**Finding a target isotopically pure lattice thermal conductivity at 300 K among crystals of two elements**

The task was to find a crystal with an isotopically pure lattice thermal conductivity at 300 K of 18.47 W/(m K), within 0.70 W/(m K), among 13 crystals of two elements. Calculations used PET-OMAD-S in UPET, one crystal after another. The table shows the transverse speed of sound of the candidates, as found in earlier calculations.

| candidate | transverse speed of sound (km/s) |
|---|---|
| Li2O (antifluorite) | 5.794 |
| CaO (rock salt) | 4.705 |
| CdF2 (fluorite) | 2.111 |
| GeSe (R3m) | 2.149 |
| SrSe (rock salt) | 2.398 |
| ZnO (rock salt) | 3.202 |
| InP (P4_2/mnm) | 2.156 |
| SiO2 (rutile) | 6.935 |
| CdS (wurtzite) | 1.851 |
| Ge11Pb3 (R3m) | 1.866 |
| MgS (rock salt) | 4.482 |
| CdSe (zinc blende) | 1.611 |
| MgTe2 (Pa-3) | 2.098 |

For crystals of two elements, earlier data linked transverse speed of sound and isotopically pure lattice thermal conductivity at 300 K. A higher transverse speed of sound mostly came with a higher isotopically pure lattice thermal conductivity at 300 K. That guided which candidate we tried. The first candidate was CdSe. Its isotopically pure lattice thermal conductivity at 300 K came out as 9.42 W/(m K). The value fell short, so we moved to a higher transverse speed of sound. SrSe, at 2.398 km/s, gave 13.43 W/(m K). From the last two results, a straight line pointed to a transverse speed of sound near 3.387 km/s. We took ZnO, whose transverse speed of sound was 3.202 km/s. It gave 7.12 W/(m K). Against the rule of thumb, ZnO took us further from the target. Clearly transverse speed of sound was not the only factor. The search continued. To bring the value up, the next candidate has a higher transverse speed of sound: MgS (4.482 km/s). The result is 18.16 W/(m K). This crystal met the target of 18.47 W/(m K). The search ended.